Using PBEsol in GPAW, I searched for the pressure that brings the density of NbP (I4_1md) to 6.74 g/cm³, within 0.01 g/cm³. The settings are limited to 0, 2, 4 and 6 GPa, so any run has to use one of them.

At 0 GPa, the first run gave 6.62 g/cm³. The current value is too low. Pressure raises the density, so I chose 4 GPa as the next setting. It gave 6.74 g/cm³. Since this lies within the tolerance, no further runs were needed. The search took two runs in total.